## Finding a crystal with a required density among crystals that contain oxygen

This section shows how to search a set of 13 crystals that contain oxygen for a density of 5.73 g/cm³, within 0.30 g/cm³. The density of each candidate is calculated in turn with PBE in VASP. Before we begin, we collect the known values of mean atomic mass for all candidates in a table.

| candidate | structure | mean atomic mass (u) |
|---|---|---|
| Sb2Te4O | F-43m | 109.99 |
| Li2O | antifluorite | 9.96 |
| Pb3O2 | R-3m | 130.72 |
| Sr2ZrO3 | P-3m1 | 52.41 |
| BiAs2O2 | I4/mmm | 78.16 |
| MgO | P6_222 | 20.15 |
| LuGeO | P-6m2 | 87.87 |
| SmInO | P6_3mc | 93.73 |
| W3O4 | Pm-3m | 87.93 |
| NaZrO2 | P-3m1 | 36.55 |
| CO2 | P4/nmm | 14.67 |
| Ge4Sb2O | I4/mmm | 78.58 |
| Be3TeO2 | P6/mmm | 31.11 |

For crystals that contain oxygen, earlier results suggest a simple rule: where the mean atomic mass is higher, the density is mostly higher as well. We let this rule guide the search.

The first candidate is SmInO, with a calculated density of 6.71 g/cm³. The result lies above the target. We therefore turn to Ge4Sb2O, which has a lower mean atomic mass of 78.58 u, and obtain 5.71 g/cm³. We have found a suitable crystal: Ge4Sb2O, with 5.71 g/cm³. This took two runs altogether.